### Finding the biaxial strain in the (010) plane that gives CuAu2Sn3 (Cm) a chosen mean nearest-neighbour distance

This part searches for a value of the biaxial strain in the (010) plane that brings the mean nearest-neighbour distance of CuAu2Sn3 (Cm) to 2.723 Å. Results within 0.002 Å count as a match. The method is PET-OMat-S, and the program is UPET 0.3.1. The set of possible settings is -3, -2, -1 and 0 %, and no others can be run.

A first run is made at -2 %. It gives 2.690 Å. So far the result is too low. Since stretching a crystal usually moves its atoms apart, the next setting should be -1 %. The run with -1 % gives 2.707 Å. A linear estimate from the last two runs puts the target near -0.1 %. The closest setting I can use is 0 %. The result there is 2.723 Å. This value is close enough to 2.723 Å. No further runs are needed.